Among 12 crystals of space group Cm that contain arsenic, we looked for a crystal whose shear modulus came to 15.02 GPa, to within 1.00 GPa, running PET-OMat-S in UPET 0.3.1 for one candidate at a time.

The table below gave the formation energy for every candidate, taken from earlier calculations.

```
candidate,formation energy (eV/atom)
Cu2AuAsSeS3,-0.0752
In6SbAs5,-0.2023
Al5GaAs3P3,-0.5187
Bi3As,0.0216
TaNb3Bi2As2,-0.1108
AlGa3In2Sb4As2,-0.1479
Al5Sb3AsP,-0.2782
Ge2SnPbAs2P2,0.0792
AlGa3In2Sb5As,-0.1313
Ca4LiGaAs4,-0.9929
AlGaIn3As4P,-0.2989
AlGa2In2As2P3,-0.3373
```

Among crystals of space group Cm that contain arsenic, earlier results showed a higher formation energy mostly going with a lower shear modulus, and that guided which candidate we picked.

1. We started with AlGa2In2As2P3, which gave 36.22 GPa.
2. That was too high, so the next crystal had a higher formation energy. It was Bi3As, with 0.0216 eV/atom, and it gave 14.89 GPa.

That matched the target of 15.02 GPa, and the search ended after two runs.